Which of 9 films with (11-20) faces has a surface energy of 2.56 J/m², within 0.09 J/m²? We calculate the surface energy for one candidate at a time with LDA in the unnamed code. For reference, the following table lists the mean nearest-neighbour distance of each candidate, taken from earlier calculations.

```
candidate        crystal structure    film  mean nearest-neighbour distance (Å)
TaNbC2(11-20)                P-6m2   7.3 Å                                2.057
AlGaBiAs(11-20)                R3m   6.3 Å                                2.510
Ga2BiAs(11-20)                 R3m   4.2 Å                                2.459
MgSnTeS(11-20)                 R3m  18.3 Å                                2.656
In2SiS(11-20)                  R3m   4.3 Å                                2.501
MgSiO3(11-20)                  R-3   9.4 Å                                1.767
CoPt(11-20)                   R-3m   6.6 Å                                2.475
HfTiTaN3(11-20)               P3m1   7.7 Å                                2.044
Hg2AsI(11-20)                  R3m   4.4 Å                                2.570
```

Earlier results for films with (11-20) faces show that those with a larger mean nearest-neighbour distance mostly have a lower surface energy, which helps guide the choice here. Starting with Hg2AsI(11-20), the calculation gives 0.16 J/m². That is too low, so we turn to a crystal with a smaller mean nearest-neighbour distance: HfTiTaN3(11-20), whose mean nearest-neighbour distance is 2.044 Å. It gives 3.04 J/m². A straight line through the last two results puts the target at a mean nearest-neighbour distance of about 2.132 Å. Of the remaining candidates, TaNbC2(11-20) (2.057 Å) comes closest, and it gives 2.70 J/m². The last result is too high, which points to a crystal with a larger mean nearest-neighbour distance. For CoPt(11-20), with 2.475 Å, we get 2.62 J/m². This crystal fits the target of 2.56 J/m², which ends the search.